This search looks for the biaxial strain in the (0001) plane at which the density of Ti5Ga4 (P6_3/mcm) comes to 6.082 g/cm³, within 0.010 g/cm³. Each run uses r2SCAN in the unnamed code. Only the values -2.4, -1.6, -0.8 and 0 % can be sampled in the calculations.

At 0 %, the first run gives 6.019 g/cm³.

The last value was too low. It is known that stretching a crystal usually lowers its density. This points to -0.8 % as the next setting. The run gave 6.088 g/cm³.

This result lies close enough to the target of 6.082 g/cm³. The search stops after two runs.

Between the runs, an interpolation puts the exact value of 6.082 g/cm³ at about -0.730 %.